Searching crystals that contain antimony for a specified mean nearest-neighbour distance

Among 12 crystals that contain antimony, one with a mean nearest-neighbour distance of 3.603 Å to within 0.010 Å is sought. Candidates are calculated one after another, using PET-MAD-S 1.6 in UPET 0.3.1. For each candidate, the mean atomic mass is known in advance. The values are as follows.

| candidate | mean atomic mass (u) |
|---|---|
| In2CuSbS2 (I-4m2) | 79.8 |
| Ga3InSb2P2 (R3m) | 78.7 |
| SiGe2Sb4 (P2_1/m) | 94.3 |
| Al3Ga3SbAs3P2 (Cm) | 58.2 |
| YPd2Sb2 (P4/nmm) | 109.1 |
| AlGa2InSb4 (P-4m2) | 96.0 |
| Sb2O3 (P-3m1) | 58.3 |
| Al3Sb2As (Imm2) | 66.6 |
| Ba2AgSb (Heusler) | 126.1 |
| Al4SbAs2P (Pm) | 51.3 |
| In4BiSbP2 (Pm) | 106.5 |
| Cu6SnSb (Pmm2) | 77.7 |

Earlier results for crystals that contain antimony show that those with a higher mean atomic mass mostly have a larger mean nearest-neighbour distance. This guides the choice of candidates.

1. For the first candidate, AlGa2InSb4, the mean nearest-neighbour distance comes out as 2.689 Å.
2. The result is too low. The next candidate therefore has a higher mean atomic mass: Ba2AgSb, at 126.1 u, which gives 3.609 Å.

With this result the target of 3.603 Å is met within the tolerance, and the search among the crystals ends here.